Goal: find one of 11 crystals of space group Pm with a shear modulus of 75.7 GPa, within 2.0 GPa. Candidates are calculated one by one with SevenNet-l3i5 in SevenNet 0.13.0. The table lists the mean nearest-neighbour distance of each candidate from earlier calculations.

```
candidate	mean nearest-neighbour distance (Å)
Co2Ir2Si3Ge	2.3556
Mg3PbTe2Se2	2.7205
Ni2Pd2SiGe3	2.3772
MnCoBi2Sb2	2.6186
NdCoNi2B4	2.0201
MnW3B8	1.9110
Ti3MoSi4	2.4822
Ni2Cu3AgSn2	2.5879
Cu4AgPt	2.5868
Al5GaSb3As3	2.5643
HfSi3Ge2C2	2.0213
```

The choice follows a trend seen in earlier results for crystals of space group Pm. When the mean nearest-neighbour distance is larger, the shear modulus is mostly lower.

First candidate: Mg3PbTe2Se2. Result: 5.8 GPa. The result is below the target. Next is HfSi3Ge2C2, whose mean nearest-neighbour distance is smaller, at 2.0213 Å. It gives 28.6 GPa. This is too low. So a crystal with a smaller mean nearest-neighbour distance is next: MnW3B8, with 1.9110 Å. It gives 128.1 GPa. The last two results give a linear estimate: a mean nearest-neighbour distance of about 1.9691 Å. Of the candidates left, NdCoNi2B4 is closest, at 2.0201 Å. It gives 74.3 GPa. This crystal meets the target of 75.7 GPa. The search ends here.